## Search over biaxial strain in the (0001) plane for a target Fermi velocity in NaMoO2 (R-3m)

At what biaxial strain in the (0001) plane does the Fermi velocity of NaMoO2 (R-3m) come to 5.99 ×10⁵ m/s, within 0.02 ×10⁵ m/s? To answer this, we ran calculations with WC in FLEUR MaX-R8.1 at a sequence of settings. The structures used here were relaxed beforehand with PBEsol. Our runs are restricted to -1.2, 0, +1.2 and +2.4 %, which means any answer must come from among these points.

We began at 0 % and obtained 6.32 ×10⁵ m/s. The result lay too high. To learn which way to move, we ran a second calculation at -1.2 %, giving 6.48 ×10⁵ m/s. From a linear estimate based on the last two runs we expected the target at about +2.5 %, so we ran at +2.4 %, the closest setting available, and obtained 5.99 ×10⁵ m/s. That is close enough to the target of 5.99 ×10⁵ m/s, and no further runs were needed.